Finding the biaxial strain in the (001) plane that gives Ni2SiGe (P2_1/m) a chosen density

The question is at which biaxial strain in the (001) plane the density of Ni2SiGe (P2_1/m) reaches 7.189 g/cm³. A tolerance of 0.010 g/cm³ is allowed. Calculations with PBEsol in VASP answer it. The search is limited to the settings -1, 0, +1 and +2 %.

We start at 0 %. The result is 7.256 g/cm³.
The value so far is too high. We know that stretching a crystal usually lowers its density. The next setting is therefore +1 %. It gives 7.186 g/cm³.
This is within the tolerance. The search ends.